The effective electron mass of crystals of space group R-3m and how to select by it

We want to find, among 9 crystals of space group R-3m, a crystal with an effective electron mass of 0.365 mₑ, allowing 0.040 mₑ either way. The effective electron mass is calculated one candidate after another with PW91 in SIESTA 5.4.2.

For each candidate, the band gap has been calculated before, and we gather these values in the table below.

| candidate | band gap (eV) |
|---|---|
| Mg6ZnS7 | 1.9 |
| Mg2Ga3InO8 | 2.4 |
| La4Hf3TiO14 | 3.3 |
| Y2Al3In3N8 | 1.4 |
| Y2Al5InN8 | 0.9 |
| Mg6ZnSe7 | 1.2 |
| LiBiTe2 | 1.1 |
| NaBiSe2 | 1.1 |
| La4HfTi3O14 | 3.0 |

The search is guided by a trend seen in earlier results for crystals of space group R-3m. In these, the ones with a larger band gap mostly have a larger effective electron mass as well. We start with La4HfTi3O14, for which the calculation gives 1.076 mₑ. This is too high, so we turn to a crystal with a smaller band gap: Mg6ZnS7, whose band gap is 1.9 eV. It gives 0.387 mₑ. We have therefore found the crystal we were looking for, after two runs in total.